For Al3GaAs2P2 (Pm), we seek the strain along [001] under uniaxial stress at which the mean nearest-neighbour distance comes to 2.401 Å within 0.001 Å, using PBEsol calculations in Quantum ESPRESSO. Calculations are available only at 0, +0.8, +1.6 and +2.4 %, so the answer must be chosen from these settings.

A first calculation at 0 % yields 2.389 Å. The value so far is too low. Since stretching a crystal usually moves its atoms apart, the next run uses +1.6 %, which gives 2.397 Å. A straight line through the two latest results gives about +2.40 % for the target. The nearest available setting, +2.4 %, yields 2.402 Å. The target of 2.401 Å is thereby reached within the tolerance, after three runs in total.